## Tuning the volume per atom of Bi2Se (P-3m1) by biaxial strain in the (10-10) plane

This search seeks the biaxial strain in the (10-10) plane for which Bi2Se (P-3m1) has a volume per atom of 32.06 Å³, with a tolerance of 0.06 Å³. Each run is a PET-MAD-S 1.6 calculation performed in UPET. Within this study, a crystal can be evaluated at 0, +1, +2 and +3 % only.

The initial setting is +3 %. This gives 32.85 Å³. So far the value is too high. It is known that stretching a crystal usually gives it more volume. The search therefore moves to +1 %, and the result is 32.10 Å³. The result at +1 %, 32.10 Å³, is sufficiently close to 32.06 Å³. In total, two runs were needed.